### The mean nearest-neighbour distance of crystals of three elements and how to select by it

Consider 14 crystals of three elements. Using PBE+D3(BJ) in CP2K, we calculate the mean nearest-neighbour distance candidate by candidate until one reaches 1.97 Å within 0.04 Å.

Before any calculation, the mean atomic mass of all candidates is known. It is listed below.

| candidate | structure | mean atomic mass (u) |
|---|---|---|
| In4SeS3 | Pm | 79.3 |
| HgCdTe2 | P-4m2 | 142.1 |
| CaCdSb | P-62m | 91.4 |
| SrSb2O6 | P-31m | 47.5 |
| NaBiS2 | R-3m | 74.0 |
| AlAgS2 | P3m1 | 49.7 |
| GeSnO4 | P-42_1m | 42.6 |
| Cd3Te2S | P31m | 104.1 |
| Zn3SO2 | Imm2 | 43.4 |
| Al3InSb4 | Pmm2 | 85.4 |
| LiNO2 | Imm2 | 13.2 |
| Ba3SbN | Pm-3m | 109.6 |
| AgAu2N | P4/mmm | 129.0 |
| LiAgO | half-Heusler | 43.6 |

For crystals of three elements, earlier results indicate that mean atomic mass and mean nearest-neighbour distance mostly rise together: those with a higher mean atomic mass tend to have a larger mean nearest-neighbour distance. We let this steer the search.

Beginning with Al3InSb4, we find 2.69 Å. The value lies above the target, so the next candidate should have a lower mean atomic mass. We take GeSnO4, with 42.6 u, and obtain 1.95 Å. With this result the search ends, since the crystal matches the target of 1.97 Å.